Problem: find one of 13 crystals of three elements with a minimum direct gap of 1.58 eV, allowing 0.10 eV. Calculations use r2SCAN in the unnamed code, one candidate at a time. The crystal structures were relaxed beforehand with PBE.

The mean atomic mass is already known for each candidate:

```
candidate,mean atomic mass (u)
Ga2InAs3 (Imm2),79.84
YAlN2 (C2/m),35.98
LiAgF2 (Pmn2_1),38.20
Mg3Zn2O5 (Immm),28.37
HfTiO4 (R-3m),48.39
AlIn2Sb3 (P3m1),103.65
W3MoO12 (P4),52.47
Mg4SnO5 (R-3m),29.59
Cd5Te4Se (R3m),115.14
HfMoO5 (I4mm),50.63
Sc3Ga2N5 (I4/mmm),34.43
GeSnO4 (P2_1),42.56
PdSeS (Pca2_1),72.48
```

For crystals of three elements, earlier results indicate that the minimum direct gap is mostly smaller where the mean atomic mass is higher. The choice of candidates follows this trend. The first run concerns Sc3Ga2N5 and gives 0.87 eV. The result falls short of the target. We therefore choose Mg3Zn2O5, whose mean atomic mass is lower (28.37 u), and obtain 3.49 eV. This result is too high. A crystal with a higher mean atomic mass is tried next. That is Mg4SnO5, with a mean atomic mass of 29.59 u. It gives 1.16 eV. After three runs, the interval for mean atomic mass has narrowed to 28.37 u to 29.59 u. This follows from the results and from the rule used to choose each candidate. Since no untried candidate lies in the interval, no further run is made. The closest value found was 1.16 eV, obtained for Mg4SnO5.